Finding a crystal with a given substitution energy among silicon-doped crystals

We seek, among 15 silicon-doped crystals, a crystal with a substitution energy of 3.16 eV. A deviation of 0.20 eV is accepted. Each candidate is calculated separately with r2SCAN+rVV10, using the unnamed code. Earlier calculations give the change in volume per atom for every candidate. The following table lists them.

| candidate | crystal structure | defect | change in volume (%) |
|---|---|---|---|
| NbGa2SbO8 | Cm | Si-doped, cell of 48 atoms | -0.567 |
| ScAlGaInO6 | R3 | Si-doped, cell of 40 atoms | 0.126 |
| Al4Ga2Sb5As | P3m1 | Si-doped, cell of 48 atoms | 0.055 |
| In2O3 | R-3c | Si-doped, cell of 30 atoms | -2.672 |
| BiSb5Te6Se3 | Cm | Si-doped, cell of 30 atoms | -1.908 |
| Li2GeO3 | Cmc2_1 | Si-doped, cell of 36 atoms | -1.252 |
| CdS | zinc blende | Si-doped, cell of 32 atoms | 0.243 |
| Cu3PSe4 | Pmn2_1 | Si-doped, cell of 32 atoms | 0.113 |
| Ca2SnO4 | Pbam | Si-doped, cell of 28 atoms | -3.800 |
| PdGeS3 | C2/m | Si-doped, cell of 30 atoms | -0.502 |
| ZnS | R3m | Si-doped, cell of 30 atoms | 0.550 |
| GaInSbAs | Pmm2 | Si-doped, cell of 32 atoms | 0.201 |
| InCuO2 | R-3m | Si-doped, cell of 28 atoms | -4.038 |
| Mg2AlIn | P2/m | Si-doped, cell of 32 atoms | -0.411 |
| AlGa2In3N6 | Cm | Si-doped, cell of 36 atoms | -0.611 |

For silicon-doped crystals, earlier results indicate that the change in volume per atom and the substitution energy tend to rise together. This informs which candidate to try.

A first calculation, for Si-doped In2O3, gives a substitution energy of -0.69 eV. The result lies below the target. We therefore turn to a crystal with a larger change in volume per atom: Si-doped GaInSbAs, at 0.201 %. Its value is 1.30 eV. The value is too low. A larger change in volume per atom is called for, so Si-doped ZnS comes next (0.550 %). The result is 3.30 eV. With this result the target is met. The search ends here.